Question: which pressure brings the volume per atom of TiCo2Sn (Heusler) to 13.77 Å³, within 0.02 Å³? We use MACE-MPA-0 calculations in MACE to find out. You can run the calculation at 0, 1.5, 3 and 4.5 GPa, but at no other setting.

The first run is at 0 GPa. It gives 13.88 Å³. The current value is too high. Because pressure lowers the volume per atom, the next setting is 1.5 GPa. This run gives 13.76 Å³. This lies within the tolerance. The search took two runs.